We want to find the biaxial strain in the (100) plane at which the minimum optical phonon frequency of KAg2PS4 (I-42m) reaches 17.9 cm⁻¹, within 0.9 cm⁻¹. We answer this with calculations using PBEsol in VASP. Only the following settings are possible for the runs: 0, +1, +2 and +3 %.

At 0 %, the first run gives 28.4 cm⁻¹. The search started at one end of the range, and the result was too high. That leaves only the settings on one side. I chose +1 % for the next run. The result was 23.1 cm⁻¹. A straight line through the last two runs reaches the target at about +2.0 %. The nearest setting we can use is +2 %. It gives 17.7 cm⁻¹. That is close enough to the target of 17.9 cm⁻¹. The search stops here.